Task: tune the biaxial strain in the (11-20) plane until SiO2 (P6_222) has a mean nearest-neighbour distance of 1.600 Å, within 0.001 Å. All runs are Vashishta in LAMMPS. The available settings are limited to -2, -1, 0, +1 and +2 %, and the answer must be sought among these.

Starting point 0 %, result 1.595 Å.

With the value too low and knowing that stretching a crystal usually moves its atoms apart, we step over to +1 %. That run gives 1.600 Å.

Close enough to 1.600 Å, so we're done.